One candidate at a time, r2SCAN calculations in GPAW give the ionisation energy of 14 films with (11-20) faces, until one reaches 5.6 eV within 0.1 eV. A relaxation with PBE preceded these calculations and fixed the structures.

The table lists the band gap of every candidate, taken from earlier calculations.

```
candidate           crystal structure                     film  band gap (eV)
Al2GaAsP2(11-20)                 P3m1                    5.9 Å            0.7
SiGe(11-20)                  wurtzite          5.9 Å, H-capped            2.5
CdSiAs2(11-20)                      –   8 Å, As at the surface            0.5
GaAlP2(11-20)                     R3m                    3.9 Å            2.4
LiBC(11-20)                  P6_3/mmc                    8.2 Å            1.5
Cd2Si2BiAs3(11-20)                  –   8 Å, Bi at the surface            0.4
Mg3TeSeS(11-20)                  P3m1                    8.6 Å            2.9
Li2ZnCdP2(11-20)                  R3m                    8.4 Å            1.4
Pb2SeS(11-20)                    R-3m                    8.6 Å            1.6
BeGeAsP(11-20)                    R3m                    9.5 Å            0.2
GaCuPCl(11-20)                    R3m                    7.7 Å            2.1
MgCdTe2(11-20)                   P3m1                    4.6 Å            3.0
LiGaAsI(11-20)                    R3m                    6.2 Å            1.1
Ge2PbTe3(11-20)                     –  13 Å, Pb at the surface            0.7
```

The choice of candidate follows a pattern seen earlier for films with (11-20) faces. Where the band gap is larger, the ionisation energy is mostly higher as well. We begin with Mg3TeSeS(11-20). Its ionisation energy comes out as 6.0 eV. This is too high, so a crystal with a smaller band gap is next: GaAlP2(11-20), with 2.4 eV. It gives 6.1 eV. For GaAlP2(11-20) the value went the wrong way, although the rule of thumb suggested otherwise. The band gap alone does not decide the outcome. To lower the result, we choose Pb2SeS(11-20), whose band gap of 1.6 eV is smaller. The calculation gives 4.9 eV. The last two results, joined by a straight line, reach the target at a band gap of about 2.1 eV. Next comes GaCuPCl(11-20), the closest left at 2.1 eV, which gives 5.6 eV. This crystal is therefore the one sought, and the search ends after four runs.